Searching crystals that contain tin for a wanted mean nearest-neighbour distance

We search 12 crystals that contain tin for one whose mean nearest-neighbour distance equals 2.4143 Å within 0.0300 Å. Each candidate in turn gets a calculation with SCAN in VASP.

For every candidate, we already know the mean atomic mass, listed here:

```
candidate          structure  mean atomic mass (u)
Si6GeSn                P-42m                  45.0
LiInSn          half-Heusler                  80.2
AuSn               NiAs type                 157.8
LaTiAlSnO6             F-43m                  42.8
BaSnN3      cubic perovskite                  59.6
Sc2Au2GeSn             P-4m2                 112.5
KYSn2O6                 Amm2                  46.1
Si2Sn                   P3m1                  58.3
WSnO5                   I4mm                  54.6
Sn2TeSe                 R-3m                 111.0
Ca3SnO                 Pm-3m                  51.0
SnSe2                  Fd-3m                  92.2
```

Earlier results for crystals that contain tin guide the search. In these crystals, the mean nearest-neighbour distance is mostly larger when the mean atomic mass is higher.

For Sc2Au2GeSn, the first candidate, the calculated mean nearest-neighbour distance is 2.7202 Å. The result lies above the target. We therefore turn to LiInSn, whose mean atomic mass of 80.2 u is lower, and obtain 2.8939 Å. The value for LiInSn moves the wrong way. Clearly the mean atomic mass is not all that counts. Since the value is too high, we choose LaTiAlSnO6, with a lower mean atomic mass of 42.8 u. The calculation gives 2.0636 Å. A straight line through the last two results puts the target at a mean atomic mass of about 58.6 u. Among the crystals left, Si2Sn comes nearest with 58.3 u, and it gives 2.4366 Å. This crystal is therefore the one the search looks for.